# Screening crystals that contain silicon by formation energy

The target is a formation energy of -1.030 eV/atom, with a tolerance of 0.030 eV/atom. There are 11 crystals that contain silicon to choose from. Each formation energy comes from a PET-MAD-S 1.6 calculation in UPET.

The table below lists the volume per atom of each candidate. These values come from earlier calculations.

```
candidate  structure  volume per atom (Å³)
Ti6V3WSi6       P312                  14.5
Si5GeN8          I-4                   9.8
Hf2SiSn       P2_1/m                  19.7
Hf3Ti3Si4       Amm2                  16.6
HfSiGeN4      P2_1/m                  13.0
Ta2Si3Ge        Amm2                  14.7
LiSi2N3       Cmc2_1                   9.7
SiGe2Sn         C2/m                  24.9
BaSr3Si8         R32                  23.8
Si5GeC6         P3m1                  10.6
Si3Ge3N8          Pm                  11.3
```

The choice of candidate relies on earlier results for crystals that contain silicon. In those results, the formation energy is mostly higher where the volume per atom is larger. First, SiGe2Sn is calculated. It gives 0.057 eV/atom. The last result is too high. A smaller volume per atom should help, so Si5GeC6 (10.6 Å³) is calculated. It gives -0.218 eV/atom. This lies above the target. Next is LiSi2N3, whose volume per atom is smaller, at 9.7 Å³. Its result is -1.339 eV/atom. This lies below the target. Next is Si5GeN8, whose volume per atom is larger, at 9.8 Å³. Its result is -1.030 eV/atom. This crystal is the one that was searched for.